The question considered is which of 8 crystals of four elements reaches a maximum zone-centre phonon frequency without LO shift of 244.56 cm⁻¹, with a tolerance of 20.00 cm⁻¹. The maximum zone-centre phonon frequency without LO shift is computed candidate by candidate, with PBEsol in VASP. Values of volume per atom from earlier calculations are available for all candidates and are shown here.

```
candidate           volume per atom (Å³)
AlIn2Sb2P (P3m1)                  29.581
BaSrTi2O6 (Cm)                    12.342
HfSi2GeO8 (Cmm2)                   9.349
MgGaHC (P4/mmm)                   10.519
Ba2HfTiSe6 (Fm-3m)                26.280
CaZnTeSe (P3m1)                   31.539
ZrTiCo2Bi2 (P-4m2)                18.468
MgGaInO4 (Imma)                   11.640
```

In earlier results for crystals of four elements, the maximum zone-centre phonon frequency without LO shift was mostly lower when the volume per atom was larger. This tendency is used to select among the candidates.

1. The search starts with MgGaHC, which gives 758.29 cm⁻¹.
2. As the result exceeds the target, the next candidate should have a larger volume per atom. Ba2HfTiSe6, with 26.280 Å³, yields 272.31 cm⁻¹.
3. On a straight line through the last two points, the target corresponds to a volume per atom of approximately 27.180 Å³. The nearest remaining crystal, AlIn2Sb2P (29.581 Å³), gives 316.60 cm⁻¹.
4. AlIn2Sb2P moved the result away from the target, showing that the volume per atom is not all that matters. To bring the result down, a crystal with a larger volume per atom is chosen, namely CaZnTeSe at 31.539 Å³, and it yields 235.72 cm⁻¹.

As the result falls within the tolerance, this crystal is the one the search was for.